I sought, among 11 crystals of space group Pm, a crystal with a transverse speed of sound of 3.1 km/s within 0.1 km/s. The transverse speed of sound was computed with PET-OMat-S in UPET 0.3.1, one candidate at a time. The following table summarises the mean nearest-neighbour distance of each candidate, taken from calculations carried out earlier.

```json
[
  {"candidate": "MnCoNi2B4", "mean nearest-neighbour distance (Å)": 1.958},
  {"candidate": "ZrNb3Si4", "mean nearest-neighbour distance (Å)": 2.540},
  {"candidate": "TiPt7Si5Ge3", "mean nearest-neighbour distance (Å)": 2.476},
  {"candidate": "In4SbAs2P", "mean nearest-neighbour distance (Å)": 2.659},
  {"candidate": "ZrHfTi2Si4", "mean nearest-neighbour distance (Å)": 2.538},
  {"candidate": "Ru3W3P2", "mean nearest-neighbour distance (Å)": 2.461},
  {"candidate": "CoNi3Si2Ge2", "mean nearest-neighbour distance (Å)": 2.311},
  {"candidate": "Al2NiCu4Ag", "mean nearest-neighbour distance (Å)": 2.559},
  {"candidate": "PdPtSiGe", "mean nearest-neighbour distance (Å)": 2.482},
  {"candidate": "VCoPt2Si4", "mean nearest-neighbour distance (Å)": 2.405},
  {"candidate": "CoCuAu2Pd2", "mean nearest-neighbour distance (Å)": 2.628}
]
```

My choice is guided by earlier results for crystals of space group Pm, in which those with a larger mean nearest-neighbour distance mostly show a lower transverse speed of sound.

1. For VCoPt2Si4, the first candidate, I obtain 2.7 km/s.
2. The result is below the target. Moving to a smaller mean nearest-neighbour distance, I took CoNi3Si2Ge2, at 2.311 Å, which gives 3.0 km/s.

This crystal is the one sought, and two runs were enough to find it.